**Searching crystals that contain germanium for a given formation energy**

Which of 13 crystals that contain germanium has a formation energy of -1.978 eV/atom, within 0.090 eV/atom? The formation energy is calculated with MACE-MPA-0 in MACE, one candidate at a time. From earlier calculations we know the mean nearest-neighbour distance of each candidate. These values are collected below.

| candidate | mean nearest-neighbour distance (Å) |
|---|---|
| CoNiPd2Si2Ge2 (Pm) | 2.382 |
| Zn2Cd2GeSn3O12 (R3) | 2.038 |
| Li8GeSnO8 (Amm2) | 1.920 |
| Si4GeSnO12 (C222) | 1.648 |
| GeSn3C4 (P-43m) | 2.069 |
| NiRu2SiGe2 (P3m1) | 2.501 |
| ZrGe3O8 (Pm) | 1.824 |
| Sc2Zn4FeGe2 (I4/mmm) | 2.592 |
| SiGe2SnO8 (P-1) | 1.857 |
| Si3Ge4Sn (Cc) | 2.440 |
| TaWGe4 (P4/mmm) | 2.741 |
| In4GeO8 (C2/m) | 2.029 |
| HfGe2 (Cmcm) | 2.687 |

For crystals that contain germanium, earlier results show that mean nearest-neighbour distance and formation energy mostly rise together: a larger mean nearest-neighbour distance usually means a higher formation energy. The choice follows from this.

We begin with HfGe2. Its formation energy comes out as -0.499 eV/atom. This is too high, so the next candidate should have a smaller mean nearest-neighbour distance: GeSn3C4, with 2.069 Å. It gives 0.670 eV/atom. With GeSn3C4, the value moved away from the target instead of towards it. This shows that the mean nearest-neighbour distance does not settle the matter alone, and the search continues. To bring the value down, we pick a crystal whose mean nearest-neighbour distance is smaller: Si4GeSnO12, at 1.648 Å. The result is -2.502 eV/atom. A straight line through the last two results puts the target at a mean nearest-neighbour distance of about 1.718 Å. Among the remaining candidates, ZrGe3O8 comes nearest, with 1.824 Å, and gives -2.110 eV/atom. A linear estimate based on the last two results points to a mean nearest-neighbour distance of about 1.883 Å. We take SiGe2SnO8, whose mean nearest-neighbour distance of 1.857 Å is closest among those left, and get -1.985 eV/atom. Since this result lies within the tolerance, this crystal is the one sought.